## Searching among crystals of the Cu3Au type that contain lead for a wanted bulk modulus

I tried to identify which of 8 crystals of the Cu3Au type that contain lead has a bulk modulus matching 65 GPa within 1 GPa. For this I ran r2SCAN calculations in VASP 6.6.1, one candidate at a time.

From earlier calculations, I already knew the volume per atom of each candidate. These values are listed here:

| candidate | volume per atom (Å³) |
|---|---|
| YPb3 | 28.72 |
| LaPb3 | 30.29 |
| ThPb3 | 29.35 |
| CaPb3 | 29.84 |
| Pt3Pb | 17.20 |
| Mn3Pb | 18.23 |
| La3Pb | 32.83 |
| SrPb3 | 31.36 |

Earlier results for crystals of the Cu3Au type that contain lead show that those with a larger volume per atom mostly have a lower bulk modulus. I used this to guide my choice. I started with LaPb3, which gave 52 GPa. This was too low, so I chose a crystal with a smaller volume per atom next: YPb3, whose volume per atom is 28.72 Å³. It gave 55 GPa. Because the result was too low, I looked for a smaller volume per atom and chose Mn3Pb at 18.23 Å³. I got 65 GPa. I took this crystal as the answer, having made three runs.